The aim here is to find which of 11 films that contain aluminium has a band gap of 1.139 eV within 0.100 eV, calculating the band gap with r2SCAN in the unnamed plane-wave code for one candidate at a time.

For each candidate, the mean nearest-neighbour distance is already known from previous calculations and is shown below.

| candidate | crystal structure | film | mean nearest-neighbour distance (Å) |
|---|---|---|---|
| LiAlO2(11-20) | R-3m | 5.6 Å | 1.8368 |
| MgAl5(010) | C2/m | 4.4 Å | 2.8003 |
| AlP(11-20) | wurtzite | 9.7 Å | 2.3337 |
| TaAl3(100) | I4/mmm | 15.3 Å | 2.6983 |
| AlGa4InN6(010) | Cm | 4.9 Å | 1.8737 |
| Al2In2P3N(11-20) | P3m1 | 9.6 Å | 2.2643 |
| Al5Cu3Ru2(100) | C2/m | 6.1 Å | 2.4611 |
| ThLuAl6(11-20) | P-6m2 | 15.7 Å | 2.7996 |
| BaAlGeF(101) | P4/nmm | 7.7 Å | 2.5269 |
| Al5Ni2Cu3(010) | Cm | 6.0 Å | 2.4227 |
| AlN(110) | zinc blende | 15.6 Å | 1.8613 |

Earlier results for films that contain aluminium show that those with a larger mean nearest-neighbour distance mostly have a smaller band gap, and this guided the choice of candidates.

1. The first calculation, for ThLuAl6(11-20), gives a band gap of 0.000 eV.
2. As the result falls short of the target, BaAlGeF(101), with a smaller mean nearest-neighbour distance of 2.5269 Å, is calculated next and gives 0.150 eV.
3. Since the result lies below the target, the next candidate has a smaller mean nearest-neighbour distance. It is Al2In2P3N(11-20), at 2.2643 Å, and it gives 1.119 eV.

This is the crystal the search was looking for, so no further candidates were examined.